### A target mean nearest-neighbour distance among crystals that contain germanium

Among 12 crystals that contain germanium, which one has a mean nearest-neighbour distance of 2.4956 Å? The tolerance is 0.0300 Å. Candidates are calculated one after another with PBEsol in GPAW. The table below lists the mean atomic mass of each candidate, which is already known.

| candidate | mean atomic mass (u) |
|---|---|
| Fe2SiGe (Pmn2_1) | 53.10 |
| ReGe2 (C2/m) | 110.49 |
| GaGe (I-4m2) | 71.18 |
| Si2Ge3Sn3 (P3m1) | 78.77 |
| Cs4Ge3S3 (Fmm2) | 84.57 |
| MgGeAsP (I2_12_12_1) | 50.71 |
| Pt6Si3Ge (C2/m) | 132.74 |
| Si4GeSnC6 (Cm) | 31.31 |
| ZrGe2SnO8 (C222) | 40.27 |
| Si4GeSn3 (P2) | 67.64 |
| Si3Ge7 (Imm2) | 59.27 |
| Pt4Si3Ge (Pmn2_1) | 117.15 |

Earlier results indicate a rule for crystals that contain germanium. Those with a higher mean atomic mass mostly show a larger mean nearest-neighbour distance. The search relies on this rule. We start with Fe2SiGe. The calculation gives 2.3196 Å. The target is higher than this result. A candidate with a higher mean atomic mass is therefore chosen. GaGe, at 71.18 u, gives 2.6512 Å. From a linear estimate through the last two points, the target lies at a mean atomic mass of about 62.70 u. Si3Ge7, at 59.27 u, comes closest and returns 2.4049 Å. The target is estimated at a mean atomic mass of about 63.66 u by a straight line through the last two points, and Si4GeSn3, with 67.64 u, is the closest remaining choice. It gives 2.4806 Å. This is the crystal that was looked for. No further candidates need to be checked.